# Locating a required Fermi velocity among crystals that contain chromium

Target: a Fermi velocity of 3.85 ×10⁵ m/s ± 0.10 ×10⁵ m/s. Candidates: 13 crystals that contain chromium. Method: rSCAN, VASP 6.6.1, one candidate per run. No relaxation was performed at this stage. The structures had already been relaxed with PBEsol.

The mean atomic mass of each candidate is already known and is listed below.

```
candidate  structure  mean atomic mass (u)
CrCuTe2        P-3m1                 92.69
HfCrNO           R3m                 65.12
CrMoN2         P-6m2                 43.99
TaCrC2          R-3m                 64.24
CrCo2         I4/mmm                 56.62
CrMoN2          Pmm2                 43.99
CrAgTe2        P-3m1                103.77
HfCrCN           R3m                 64.13
CrP        NiAs type                 41.48
CrAs       NiAs type                 63.46
CrAuTe2        P-3m1                126.04
HfCrCN          P3m1                 64.13
CrSb       NiAs type                 86.88
```

Earlier work on crystals that contain chromium shows that a higher mean atomic mass is mostly found together with a higher Fermi velocity, and this is used to direct the search.

Candidate 1: TaCrC2. Result: 5.09 ×10⁵ m/s. The result exceeds the target. The next candidate therefore has a lower mean atomic mass: CrP (41.48 u), which gives 3.90 ×10⁵ m/s. This crystal meets the target of 3.85 ×10⁵ m/s, which concludes the search after two runs.